Finding the right biaxial strain in the (010) plane for a chosen band gap in SrAg4PbO4 (C2)

At which biaxial strain in the (010) plane does the band gap of SrAg4PbO4 (C2) reach 1.741 eV, to within 0.010 eV? Calculations with PBE in the unnamed code can answer that. The search is confined to -3, -1.5, 0, +1.5 and +3 %, as these are the only settings at which runs can be made.

The first run, at −3 %, gives 1.711 eV. A shortfall at the very edge of the range tells us where not to look. The search therefore continues on the one remaining side with −1.5 %, which returns 1.765 eV. Neither −3 % nor −1.5 % lands within the tolerance, although these neighbouring settings give results on either side of 1.741 eV. The nearer one is −1.5 %, with 1.765 eV. Interpolating in a straight line, the target would be reached at about −2.2 %.